Finding a target volume per atom among crystals that contain carbon

We search 9 crystals that contain carbon for a volume per atom of 11.2 Å³, within 0.8 Å³, calculating one candidate at a time with PBE in VASP.

Below we list the mean atomic mass of the candidates, known beforehand.

| candidate | mean atomic mass (u) |
|---|---|
| Zr2Pb3C3 (Cmmm) | 105 |
| Os2C3 (P-3m1) | 83 |
| W2C (cubic Laves) | 127 |
| Sn5C (P3m1) | 101 |
| PtC (zinc blende) | 104 |
| WB4C (F-43m) | 40 |
| AlC (wurtzite) | 19 |
| SiB4C (P4/mmm) | 14 |
| Zr6BiC2 (P4/mmm) | 87 |

Earlier results on crystals that contain carbon point to a trend: where the mean atomic mass is higher, the volume per atom is mostly larger. This trend guides the choice.

1. Our first choice, WB4C, yields 7.7 Å³.
2. That is too low, so we turn to a crystal with a higher mean atomic mass: Zr6BiC2, with 87 u. It gives 21.2 Å³.
3. Too high. A lower mean atomic mass should help, so we try Os2C3 (83 u) and get 10.5 Å³.

The result lies within the tolerance of the target, which makes this the crystal we seek.